## Tuning the lattice parameter b of InTe (single layer) through the share of In replaced by Ga

For InTe (single layer), I determine with SevenNet-0 calculations in SevenNet the share of In replaced by Ga at which the lattice parameter b comes to 7.653 Å within 0.020 Å. The settings available to me were 0, 25, 50, 75 and 100 %, and I have no results in between.

I start at 50 % and obtain 7.444 Å. This is too low, and a single run does not show which direction to take, so I run a second calculation at 0 %. It gives 7.666 Å.

The result agrees with 7.653 Å within the tolerance, which concluded the search. In total I made two runs. An interpolation between the runs places exactly 7.653 Å near 2.9 %.